The question is which of 8 crystals of space group R3 has a band gap of 2.764 eV, within 0.100 eV. We calculate the band gap with AM05 in VASP 6.6.1, one candidate at a time.

Previous calculations supply the volume per atom of each candidate. They are summarised in the following table.

<table>
<tr><th>candidate</th><th>volume per atom (Å³)</th></tr>
<tr><td>YAlIn2O6</td><td>12.032</td></tr>
<tr><td>SrSiSb</td><td>29.305</td></tr>
<tr><td>SrSiP</td><td>22.862</td></tr>
<tr><td>AlGa2InO6</td><td>10.162</td></tr>
<tr><td>Li2VBiO6</td><td>11.203</td></tr>
<tr><td>Na2VBiO6</td><td>13.084</td></tr>
<tr><td>NaNb2HO6</td><td>11.988</td></tr>
<tr><td>SrSiAs</td><td>25.285</td></tr>
</table>

Earlier results for crystals of space group R3 show that those with a larger volume per atom mostly have a smaller band gap. We use this to guide the choice of candidates.

The first candidate is YAlIn2O6, and its band gap comes out as 2.380 eV.

That is too low, so the next candidate should have a smaller volume per atom. We chose AlGa2InO6, whose volume per atom is 10.162 Å³, and it gives 2.684 eV.

This is within the tolerance, so this crystal is the one sought.